Selection of a crystal with a target density from crystals that contain zinc

Which of 10 crystals that contain zinc has a density of 6.573 g/cm³, within 0.080 g/cm³? The candidates are calculated one by one with Stillinger-Weber in LAMMPS. The following table gives the mean atomic mass of every candidate, which is known in advance.

```
candidate,structure,mean atomic mass (u)
ZnHg4Se3S2,Imm2,117
ZnSe,P3m1,72
Zn4TeSe3,Cm,78
Zn4HgSe2S3,Cm,72
Zn2SeS,I-42d,60
Zn4TeSe2S,Pm,72
Zn4CdTe5,R3m,101
Zn2HgTe2Se,I-4m2,111
Zn3Cd5Te2Se2S4,Cm,81
Zn2SeS,Cm,60
```

Among crystals that contain zinc, a higher mean atomic mass has mostly gone with a higher density in earlier results, and the search makes use of this.

1. Starting with Zn4CdTe5, the calculation gives a density of 5.710 g/cm³.
2. With the value too low, ZnHg4Se3S2 is chosen next for its higher mean atomic mass of 117 u. Its result is 7.536 g/cm³.
3. A straight line through the last two results puts the target at a mean atomic mass of about 109 u. Of the remaining candidates, Zn2HgTe2Se comes nearest (111 u), and it gives 6.580 g/cm³.

This identifies the crystal sought, after three runs.